How to set the biaxial strain in the (0001) plane so that WMoSe2S2 (P3m1) reaches a chosen minimum direct gap

The question is at which biaxial strain in the (0001) plane the minimum direct gap of WMoSe2S2 (P3m1) reaches 1.732 eV, within 0.030 eV. I answered it with PBE+D3(BJ) calculations in the unnamed code. You can't pick an arbitrary value here. Runs are possible only at -2.4, -1.2, 0, +1.2 and +2.4 %.

I started at 0 %, which gives 1.449 eV.
Too low, but a single run doesn't show the trend. A second run at -1.2 % gives 1.585 eV.
Drawing a straight line through the last two points puts the target near -2.5 %. The closest setting I can use is -2.4 %, and it gives 1.729 eV.
That is within the tolerance, so the search stops here.